At which biaxial strain in the (001) plane does the density of states near the Fermi level of Ta2Nb2Si3Ge (Pm) reach 0.404 states/eV per atom, within 0.005 states/eV per atom? Calculations with WC in FLEUR MaX-R8.1 are used to answer this. For the structures themselves, a prior relaxation with PBEsol was used. Calculations are available at -1.5, -0.75, 0, +0.75 and +1.5 % and at no other settings.

We begin at -0.75 %, where the calculation yields 0.383 states/eV per atom. Too low as it stands, the result leaves open which direction to take, so a second calculation follows at +0.75 %. It yields 0.421 states/eV per atom. Drawing a straight line through the two latest points, one expects the target at roughly +0.08 %. At 0 %, the nearest setting available, the calculation gives 0.403 states/eV per atom. Here the result agrees with the target of 0.404 states/eV per atom to within the tolerance, and the search closes after three runs.